Which of the crystals that contain phosphorus has the wanted effective electron mass

Which of 14 crystals that contain phosphorus has an effective electron mass of 0.174 mₑ, within 0.040 mₑ? Candidates are calculated one at a time with PBE+D3(BJ) in VASP 6.6.1.

Earlier calculations already give the band gap of every candidate, listed below.

| candidate | band gap (eV) |
|---|---|
| Al2GaIn3As3P3 (P31m) | 0.51 |
| Zn2PI (R3m) | 0.86 |
| ZrPCl (P3m1) | 1.74 |
| P4S3O3 (C2) | 2.06 |
| Al4Ga2Sb3As2P (Pm) | 0.35 |
| ZnCdAsPS6 (P1) | 1.73 |
| SnPbP2 (P3m1) | 0.46 |
| Al2PBrCl2 (P2/m) | 1.93 |
| AsPN2Cl4 (Cm) | 2.90 |
| CuPH2O2 (C2/m) | 1.06 |
| BPO4 (I222) | 5.97 |
| SnPF (P3m1) | 0.51 |
| AlIn4SbAs2P2 (C2) | 0.38 |
| SiPbAsP (R3m) | 0.41 |

Guiding the choice: in earlier results for crystals that contain phosphorus, those with a larger band gap mostly had a larger effective electron mass.

The search starts with AlIn4SbAs2P2, whose effective electron mass comes out at 0.035 mₑ.

The result lies below the target, so the search moves to a larger band gap. Al2GaIn3As3P3, at 0.51 eV, gives 0.085 mₑ.

Since this falls short, a candidate with a larger band gap is chosen: Zn2PI (0.86 eV), which returns 0.163 mₑ.

Zn2PI meets the target with 0.163 mₑ, after three runs.